For In3SbAsP (Cm), the strain along [100] under uniaxial stress is sought at which the volume per atom comes to 28.86 Å³ within 0.04 Å³. The runs use PBEsol in GPAW. Calculations are available only at the following settings: -1.5, 0, +1.5 and +3 %.

At 0 %, the first run yields 28.98 Å³. It is known that stretching a crystal usually gives it more volume. As the value is too high, the search moves to -1.5 % and obtains 28.76 Å³. Neither -1.5 % nor 0 % gives a result within the tolerance, although the target of 28.86 Å³ lies between their results and no setting exists between them. The closer of the two is -1.5 %, with 28.76 Å³. Linear interpolation puts the target near -0.8 %.